Matching a required Debye temperature among crystals of space group P4/mmm

Calculations with PBEsol in VASP, made for one candidate at a time, are to find which of 15 crystals of space group P4/mmm has a Debye temperature of 174.5 K, within 20.0 K. Earlier calculations give the mean nearest-neighbour distance of each candidate, as listed below.

```
candidate  mean nearest-neighbour distance (Å)
TaPd                                     2.783
NaLaZr2O6                                2.208
TiTa2Mo3                                 2.746
ZrHfC2                                   2.319
Li2BrCl                                  2.621
MnCd2                                    2.747
ZrZn2In                                  2.914
NaAgF2                                   2.391
Sc2GaCo                                  2.736
TiRu6Mo                                  2.681
Na2IF                                    2.899
TiNbRu6                                  2.692
WMoSi4                                   2.592
K2ICl                                    3.352
TiVCN                                    2.068
```

Among crystals of space group P4/mmm, a larger mean nearest-neighbour distance has mostly gone together with a lower Debye temperature in earlier results, and the choice of candidates follows this trend.

1. The first candidate is Sc2GaCo, whose Debye temperature comes out as 392.1 K.
2. Since the value is too high, ZrZn2In is chosen next for its larger mean nearest-neighbour distance of 2.914 Å. It yields 363.1 K.
3. The result is too high. The next candidate therefore has a larger mean nearest-neighbour distance: K2ICl, at 3.352 Å, which gives 164.6 K.

The value matches 174.5 K within the tolerance, so this is the crystal sought.